**Tuning the formation energy of FeMoB (P-62m) by share of Fe replaced by Co**

For FeMoB (P-62m), the aim is a formation energy of −0.3552 eV/atom within 0.0030 eV/atom, reached by varying the share of Fe replaced by Co. The runs use MACE-MPA-0 in MACE. Runs can be carried out at 0, 33.3, 66.7 and 100 %, and at no other setting.

The opening run is made at 100 % and gives −0.3959 eV/atom.

The value from the first run, made at the end of the available range, is too low. The search accordingly moves to the settings that remain on one side, beginning with 66.7 %, which gives −0.3819 eV/atom.

Following a straight line through the two latest results leads to about 3 %. The nearest setting, 0 %, produces −0.3360 eV/atom.

A linear estimate from the last two results places the target near 28 %. The closest setting available, 33.3 %, yields −0.3566 eV/atom.

The target of −0.3552 eV/atom is thereby met within the tolerance, and the search ends after four runs.